## Progress report: biaxial strain in the (001) plane and the volume per atom of HgPt5P (P4/mmm)

For HgPt5P (P4/mmm), I want to know at which biaxial strain in the (001) plane the volume per atom equals 16.522 Å³ to within 0.020 Å³. I run SevenNet with SevenNet-l3i5 at a series of settings to find out. I have set up calculations at 0, +1.2, +2.4 and +3.6 % only. Settings between these values are not possible.

I started at 0 %, which gives 16.366 Å³. The value so far was too low. Since stretching a crystal usually gives it more volume, I moved to +2.4 %, on the side this points to, and obtained 16.681 Å³. Drawing a straight line through the last two results, I estimate the target at roughly +1.2 %. I ran the closest available setting, +1.2 %, and got 16.522 Å³. This result lies within the tolerance, and I ended the search at this point.